**Search among crystals of space group I-42m for a target shear modulus**

A shear modulus of 116.4 GPa, within 3.0 GPa, is looked for among 10 crystals of space group I-42m. Candidates are calculated singly with PBE in VASP.

The formation energy of each candidate, known from earlier calculations, is listed in the table below.

| candidate | formation energy (eV/atom) |
|---|---|
| K2Li2HfTiN4 | -0.892 |
| Al2GaInSb4 | -0.148 |
| ZnBe3O4 | -2.346 |
| In4As3P | -0.238 |
| Be3HgO4 | -1.854 |
| Zr2GeSnO8 | -2.483 |
| KNa2PS4 | -0.930 |
| LaLuAl2O6 | -3.283 |
| MgBe3O4 | -2.638 |
| Al4As3P | -0.521 |

Previous calculations on crystals of space group I-42m mostly show a lower shear modulus for those with a higher formation energy. The search was guided accordingly. The first candidate is MgBe3O4, for which 99.5 GPa is obtained. The result is below the target. LaLuAl2O6, whose formation energy is lower (-3.283 eV/atom), is calculated next, and 116.8 GPa is obtained. With this, the sought crystal is found, and no further candidates were calculated.